The task is to find which of 13 crystals that contain oxygen has an effective hole mass of 1.337 mₑ, within 0.070 mₑ. The effective hole mass is calculated for one candidate at a time, with PBEsol in VASP. The following table gives the band gap of every candidate, as found in earlier calculations.

```
candidate,band gap (eV)
Si3SnO8 (Imm2),3.3
TaTlO3 (Fd-3m),0.3
LaLu3O6 (P3m1),3.8
MgZnCd2O4 (Pm),0.5
LiAuO (Cmme),1.1
HfCdSi2O7 (C2),3.7
YInSeO (R3m),1.1
KScTi2O6 (Amm2),2.4
Sr3HfGeO7 (I4mm),2.7
MgBe2B2O6 (Pnnm),6.0
Cs2Sn2O3 (R-3m),0.8
LuGe3H3O6 (R3m),2.0
Ba3SrTi2O8 (Amm2),1.8
```

Within crystals that contain oxygen, those with a larger band gap have in earlier results mostly shown a larger effective hole mass, so the band gap serves as a guide when choosing among the candidates.

The search starts with LuGe3H3O6, for which the result is 2.607 mₑ. That is too high, so the next candidate should have a smaller band gap: TaTlO3, with 0.3 eV, which gives 0.725 mₑ. On a straight line through the last two points, the target corresponds to a band gap of about 0.9 eV. We therefore take Cs2Sn2O3, whose band gap of 0.8 eV is the closest left, and obtain 0.197 mₑ. Contrary to the rule of thumb, Cs2Sn2O3 takes us further from the target. The band gap evidently does not decide everything, and we go on from here. Since the result is below the target, we turn to a crystal with a larger band gap, namely Ba3SrTi2O8 (1.8 eV). It gives 1.353 mₑ. The search is thus finished after four runs, since this crystal is the one we set out to find.